Target: a volume per atom of 26.45 Å³ (within 0.20 Å³) for Cd4HgSe4S (R3m). The pressure is varied and each setting is calculated with PBEsol in VASP 6.6.1. The entries for this crystal cover 0, 2, 4 and 6 GPa and no other settings.

The search begins at 0 GPa with a result of 27.68 Å³.

So far the value is too high. It is known that pressure lowers the volume per atom. Accordingly 2 GPa is tried next and yields 26.75 Å³.

Right direction, not far enough: the next run is at 4 GPa, giving 25.97 Å³.

No available setting meets the target. The neighbouring settings 2 GPa and 4 GPa bracket 26.45 Å³, yet both results fall outside the tolerance. Setting 2 GPa comes closest with 26.75 Å³, and linear interpolation places the target near 2.8 GPa.